The aim is to identify, among 12 crystals that contain aluminium, a crystal whose minimum direct gap is 3.9 eV within 0.2 eV. Calculations with PBE+D3(BJ) in Quantum ESPRESSO are performed on one candidate at a time. The crystal structures used in these calculations had previously been relaxed with PBEsol. The table below gives the mean atomic mass, known in advance, for every candidate.

| candidate | structure | mean atomic mass (u) |
|---|---|---|
| Al6GaP7 | R3m | 32.0 |
| Al4Sb3P | P-4m2 | 63.0 |
| GaAlP2 | P3m1 | 39.7 |
| AlGaO3 | R3c | 28.9 |
| Al2GaInO6 | Cm | 33.5 |
| AlGaIn2Se6 | Cm | 80.0 |
| AlGa2InP4 | P-4m2 | 50.6 |
| AlInCdO4 | R3m | 45.5 |
| Al3In2As5 | R3m | 68.5 |
| Al3GaO6 | R3 | 24.7 |
| AlPO4 | I-4 | 20.3 |
| Al5GaN6 | P31m | 24.1 |

The choice of candidates rests on earlier findings for crystals that contain aluminium, according to which their mean atomic masses and minimum direct gaps mostly vary in opposite directions.

The first candidate is AlPO4, and its minimum direct gap comes out at 5.8 eV. The value lies above the target. The next candidate is therefore GaAlP2, with a higher mean atomic mass of 39.7 u, and its calculation yields 1.7 eV. A linear estimate from the last two results puts the target near a mean atomic mass of 29.3 u. Of the candidates still available, AlGaO3, at 28.9 u, is closest, and its calculation yields 4.1 eV. This crystal thus satisfies the condition of the search, which ends here.